The question to be answered is at which pressure the change in volume per atom of Sr2TaAlO6 (P4/mmm) reaches -3.0 %, within 0.1 %. It is answered by calculations with r2SCAN in VASP 6.6.1. The settings at which a calculation may be performed are restricted to 2, 4, 6 and 8 GPa.

The first run, at 8 GPa, gives -3.9 %. The first run was made at the extreme setting, and the value obtained is too low. Only settings on one side remain, so 4 GPa is taken next. It gives -2.0 %. From a linear estimate based on the last two results, the target should be reached near 6.1 GPa. The run is therefore made at 6 GPa, the closest setting available, and -3.0 % is obtained. Since this lies within the tolerance, no further run is needed.